Finding the biaxial strain in the (0001) plane that gives GaIn3Se3S (P3m1) the wanted density

I want to know at what biaxial strain in the (0001) plane the density of GaIn3Se3S (P3m1) comes to 5.258 g/cm³, within 0.009 g/cm³, and I determine this from PBE+D3(BJ) calculations run in VASP. Only the following settings can be run: -2.4, -1.6, -0.8 and 0 %.

A first calculation at -1.6 % yields 5.317 g/cm³.

It is known that stretching a crystal usually lowers its density. The value I have is too high, so I stepped to 0 % on the appropriate side and obtained 5.205 g/cm³.

A linear estimate from the last two points puts the target near -0.76 %. I ran the closest setting, -0.8 %, and got 5.261 g/cm³.

This is close enough to the target of 5.258 g/cm³, and the search ends after three runs.